The biaxial strain in the (001) plane at which the mean nearest-neighbour distance of BeNi (CsCl type) reaches 2.263 Å, within 0.001 Å, is sought here by calculations with LAK in VASP. The settings considered here are restricted to -1.6, -0.8, 0, +0.8 and +1.6 %.

An initial run is made at +0.8 % and results in 2.268 Å.

It is known that stretching a crystal usually moves its atoms apart. With the current value too high, the calculation was therefore repeated at 0 %, which yielded 2.263 Å.

This lies within the tolerance, and the search was concluded after two runs.